At which biaxial strain in the (0001) plane does the band gap of Li2GeTeO6 (R3) come to 2.60 eV, within 0.01 eV? Calculations with LAK, run in VASP 6.6.1, are used to find out. Calculations are available only at -1, 0, +1 and +2 %.

A first run at 0 % yields 2.79 eV. This lies above the target. To establish the direction, a second run is carried out at +2 %, which gives 2.60 eV. The result is within the tolerance, and no further runs are needed.